Here 12 crystals that contain tellurium are screened for a transverse speed of sound of 1.80 km/s, within 0.04 km/s. The transverse speed of sound of each candidate is computed separately with PET-OMat-S in UPET.

Each candidate's mean atomic mass is already available. The values are given below.

```json
[
  {"candidate": "Zn2TeSe", "structure": "R3m", "mean atomic mass (u)": 84},
  {"candidate": "LiInTe2", "structure": "R3m", "mean atomic mass (u)": 94},
  {"candidate": "WTeO6", "structure": "P2_1", "mean atomic mass (u)": 51},
  {"candidate": "ZrPdTe2S2", "structure": "P2/m", "mean atomic mass (u)": 86},
  {"candidate": "Ag2HgGeTe3Se", "structure": "Ama2", "mean atomic mass (u)": 119},
  {"candidate": "Pb3TeSeS", "structure": "P3m1", "mean atomic mass (u)": 143},
  {"candidate": "BeCd2Te3", "structure": "P3m1", "mean atomic mass (u)": 103},
  {"candidate": "Al2TeS2", "structure": "I4_1md", "mean atomic mass (u)": 49},
  {"candidate": "CuGe2Te2Se", "structure": "Imm2", "mean atomic mass (u)": 90},
  {"candidate": "Al6Ag2AsP3Te4", "structure": "Fmm2", "mean atomic mass (u)": 66},
  {"candidate": "Cd4TeSeS2", "structure": "Amm2", "mean atomic mass (u)": 90},
  {"candidate": "Cd3Hg3Te5Se", "structure": "P3m1", "mean atomic mass (u)": 138}
]
```

Within crystals that contain tellurium, earlier results show a trend. Those whose mean atomic mass is higher mostly have a transverse speed of sound that is lower. This trend guides which candidate is taken next.

Beginning with Al2TeS2, the calculated transverse speed of sound is 2.35 km/s. The result is above the target. The next candidate, Al6Ag2AsP3Te4, has a higher mean atomic mass of 66 u and gives 2.35 km/s. Since the result lies above the target, a crystal with a higher mean atomic mass is taken next: ZrPdTe2S2, at 86 u, which gives 1.80 km/s. This value is within the tolerance. The search thus ends after three runs with this crystal.